At which biaxial strain in the (0001) plane does MgZn4S5 (R3m) reach a band gap of 1.84 eV, within 0.01 eV? We determine this by PBE+D4 calculations with CP2K 2026.2. Structural relaxation was done beforehand, with PBE. The runs can only be carried out at the following settings: -1.5, 0, +1.5 and +3 %.

The first run, at 0 %, gives 2.10 eV. Too high. To learn the direction, we make a second run at +3 %, which yields 1.84 eV. Since this value is within the tolerance, we stop here, after two runs.